Which of 16 crystals of space group C2/m has a longitudinal speed of sound of 6.3 km/s, within 0.2 km/s? The longitudinal speed of sound is calculated for one candidate at a time with r2SCAN in the unnamed code. The volume per atom of each candidate, known from earlier calculations, is listed below.

<table>
<tr><th>candidate</th><th>volume per atom (Å³)</th></tr>
<tr><td>Mg6TeSe5</td><td>21.5</td></tr>
<tr><td>Co8BC3</td><td>9.1</td></tr>
<tr><td>Sc3AlN4</td><td>10.6</td></tr>
<tr><td>V2Cd2O7</td><td>14.1</td></tr>
<tr><td>Ba2SrCaLi4Bi4</td><td>30.4</td></tr>
<tr><td>NbWSi4</td><td>14.0</td></tr>
<tr><td>ZnWO3</td><td>11.3</td></tr>
<tr><td>ScIn2Cu3O6</td><td>13.4</td></tr>
<tr><td>CdPb5S6</td><td>25.6</td></tr>
<tr><td>Li3Ag5O4</td><td>14.7</td></tr>
<tr><td>Sc4AlInN6</td><td>11.1</td></tr>
<tr><td>Ni2BC</td><td>8.1</td></tr>
<tr><td>Al3Cu</td><td>14.7</td></tr>
<tr><td>NbRu4Mo</td><td>14.8</td></tr>
<tr><td>TaPt5</td><td>15.5</td></tr>
<tr><td>MoP2</td><td>14.6</td></tr>
</table>

For crystals of space group C2/m, earlier results indicate that the longitudinal speed of sound mostly falls as the volume per atom rises: a larger volume per atom usually means a lower longitudinal speed of sound. This informs the selection.

The first candidate, Ni2BC, gives a longitudinal speed of sound of 6.8 km/s.

Too high, so the search turns to a larger volume per atom, choosing Co8BC3 (9.1 Å³), which gives 6.5 km/s.

This crystal meets the criterion, and the search concludes after two runs.